A search for a given longitudinal speed of sound among crystals of four elements

Which of 14 crystals of four elements has a longitudinal speed of sound of 3.15 km/s, within 0.20 km/s? The longitudinal speed of sound is calculated with PBEsol in VASP, one candidate at a time.

Earlier calculations give the volume per atom of each candidate, listed in the table below.

| candidate | structure | volume per atom (Å³) |
|---|---|---|
| YSc2GaN4 | P2/m | 11.68 |
| AlIn2SbP2 | P3m1 | 26.39 |
| Li2MgZnAs2 | P-4m2 | 18.20 |
| Ba2TiNbO6 | Fm-3m | 13.13 |
| LaLuV2O8 | I-4m2 | 13.66 |
| Mg2ZnCdO4 | Amm2 | 13.48 |
| Zn2Si2As3P | C2 | 20.67 |
| CdSnTeSe | Pmm2 | 27.66 |
| Zn3HgSe2S2 | Pmm2 | 22.25 |
| KLi2AsO4 | I-42m | 12.42 |
| Al2GaIn3P6 | P3m1 | 22.81 |
| MgCdHgTe3 | Imm2 | 34.07 |
| AlGa2AsP2 | Imm2 | 21.01 |
| GePbSeS | R3m | 23.64 |

Earlier results for crystals of four elements show that those with a larger volume per atom mostly have a lower longitudinal speed of sound, and this guides the choice.

1. Starting with AlGa2AsP2, the result is 6.00 km/s.
2. Since the result is too high, we pick a crystal with a larger volume per atom, namely MgCdHgTe3 (34.07 Å³), and get 3.13 km/s.

The search among the candidates therefore ends with this crystal, whose result lies within the tolerance.